Using HSE06 in the unnamed code, I searched for the share of Se replaced by S at which the calculated lattice parameter c of AlAgSe2 (I-42d) equals 10.3843 Å to within 0.0300 Å. Calculations can be carried out only at the following settings: 0, 25, 50, 75 and 100 %.

The initial calculation at 0 % resulted in 10.9822 Å. Starting from an extreme setting gave a value that was too high. With every remaining setting on one side, 50 % was tried next, and the result was 10.6704 Å. A straight line through the last two runs reaches the target at about 96 %. The nearest available setting is 100 %, which gave 10.3871 Å. With this value inside the tolerance, I stopped the search after three runs in total.